The question is which of 10 crystals of space group P3m1 reaches an effective electron mass of 0.67 mₑ within 0.02 mₑ. Each candidate gets its own r2SCAN calculation in VASP. The geometries come from an earlier relaxation with r2SCAN+rVV10.

Below is the minimum direct gap of each candidate, taken from earlier calculations.

```
candidate   minimum direct gap (eV)
GeBi3SbTe7                     0.66
BePbS2                         1.17
PbSnS2                         1.14
ZnPbS2                         1.74
GeBiSb3Se7                     0.34
GeBiSb3S7                      0.68
GeBi3SbSe7                     0.53
HgPbS2                         1.15
GeBiSb3Te7                     0.46
MgZrGe2O5                      1.50
```

I rely on a trend seen in earlier results for crystals of space group P3m1: those with a larger minimum direct gap mostly have a larger effective electron mass.

For BePbS2, the first candidate, I get 0.51 mₑ. To bring the value up I go to a larger minimum direct gap: MgZrGe2O5 at 1.50 eV gives 0.68 mₑ. I stopped here, since this crystal fits the target of 0.67 mₑ.